### Screening crystals of space group R3m that contain sulfur by maximum zone-centre phonon frequency without LO shift

For 15 crystals of space group R3m that contain sulfur, a maximum zone-centre phonon frequency without LO shift of 423 cm⁻¹ is sought, within 20 cm⁻¹. One candidate at a time is calculated, using r2SCAN in the unnamed plane-wave code.

Earlier work provides volume per atom for each candidate, as listed in the following table.

| candidate | volume per atom (Å³) |
|---|---|
| Cd5TeSeS3 | 27.866 |
| Hg5TeSeS3 | 28.513 |
| Be4CdSe2S3 | 17.499 |
| CdHgTeS | 30.451 |
| Hg5Te2Se2S | 31.150 |
| Cd5Se2S3 | 26.725 |
| Zn5TeSeS3 | 21.904 |
| CdS | 25.392 |
| Zn4CdSe2S3 | 21.935 |
| Cd5Te2Se2S | 30.566 |
| CuCSN | 16.957 |
| AgGaS2 | 19.074 |
| AgSbS2 | 23.647 |
| ZnAlAsS | 21.272 |
| CdZnS2 | 22.372 |

Earlier results are available for crystals of space group R3m that contain sulfur. They show that those with a larger volume per atom mostly have a lower maximum zone-centre phonon frequency without LO shift, and the candidates are chosen accordingly.

For Zn5TeSeS3, taken first, a maximum zone-centre phonon frequency without LO shift of 331 cm⁻¹ is found.

The result is too low. A smaller volume per atom is therefore sought. ZnAlAsS is chosen (21.272 Å³), and it gives 410 cm⁻¹.

The crystal sought has therefore been found.